**Finding a target volume per atom among crystals that contain iridium**

Which of 12 crystals that contain iridium has a volume per atom of 15.06 Å³, within 0.10 Å³? The volume per atom is calculated with r2SCAN in VASP, one candidate at a time. Known values of mean atomic mass for the candidates are as follows.

| candidate | mean atomic mass (u) |
|---|---|
| PtIr5W6 (Pmm2) | 188.27 |
| HfVIr6 (Fm-3m) | 172.84 |
| CoIrSi (P6_3/mmc) | 93.08 |
| Al6Cu5Ir (Pmmm) | 55.99 |
| VIr3 (Cu3Au type) | 156.90 |
| HfMnIrGe (F-43m) | 124.57 |
| NiIrSi (half-Heusler) | 93.00 |
| NiPd2IrSi4 (Pm) | 72.01 |
| NiIr3Si3Ge (Pm) | 99.03 |
| Pd3Pt2IrGe3 (Pm) | 124.39 |
| IrW2MoO8 (Cmm2) | 65.32 |
| Al3NiCuIr (Cmcm) | 65.90 |

For crystals that contain iridium, a higher mean atomic mass has mostly gone with a larger volume per atom in earlier results. The choice is guided by that.

A first calculation, for HfVIr6, returns 14.61 Å³. Since the result falls short of the target, PtIr5W6 follows, with a higher mean atomic mass of 188.27 u, and yields 15.00 Å³. This crystal is the one sought, matching 15.06 Å³. The search ends after two runs.